I am looking for a crystal among 15 crystals of two elements whose maximum zone-centre phonon frequency without LO shift is 265.54 cm⁻¹, within 20.00 cm⁻¹. Each candidate is calculated in turn with PBEsol in VASP.

For each candidate, the table below lists the volume per atom from earlier calculations.

```
candidate           volume per atom (Å³)
GaIr (CsCl type)                    13.8
GaAs (wurtzite)                     22.7
ZnTe (wurtzite)                     28.0
LaZn (CsCl type)                    25.1
MgO (Pm-3n)                         14.5
SrCd4 (I4/mmm)                      25.9
BiO2 (C2/c)                         14.1
MgSe (P4_2/mnm)                     27.3
Si7Ge (R3)                          18.3
Si3C5 (P-43m)                        9.1
Al5Ni (I4/mcm)                      15.5
CoSi (C2/m)                         10.6
AsTe (rock salt)                    25.0
Hf3Zn (Pmm2)                        19.6
TaMo3 (Cu3Au type)                  16.2
```

For crystals of two elements, those whose volume per atom is larger have mostly had a maximum zone-centre phonon frequency without LO shift that is lower, according to earlier results. That guides which candidate comes next. Starting with Si3C5, the maximum zone-centre phonon frequency without LO shift is 888.96 cm⁻¹. That is too high, so the next candidate should have a larger volume per atom: SrCd4, with 25.9 Å³. It gives 153.90 cm⁻¹. The last two results, on a straight line, call for a volume per atom near 23.3 Å³. GaAs comes closest with 22.7 Å³ and gives 264.42 cm⁻¹. That matches the target of 265.54 cm⁻¹, and the search stops after three runs.